At which biaxial strain in the (001) plane does the in-plane stress of Y2Sc2InN5 (I4mm) reach -3.212 GPa, within 0.700 GPa? Calculations with PBEsol in Quantum ESPRESSO can answer this. Runs were possible at a fixed set of settings only. These were -2, -1, +1 and +2 %.

A first calculation at -2 % gives -6.865 GPa. The current value is too low. Here the physics helps, since more stretching needs more tensile stress. The next setting is therefore +1 %. It gives 3.238 GPa. Draw a straight line through the last two points. It reaches the target near -0.9 %. At -1 %, the nearest option, the result is -3.372 GPa. The target is reached, and the search ends after three runs.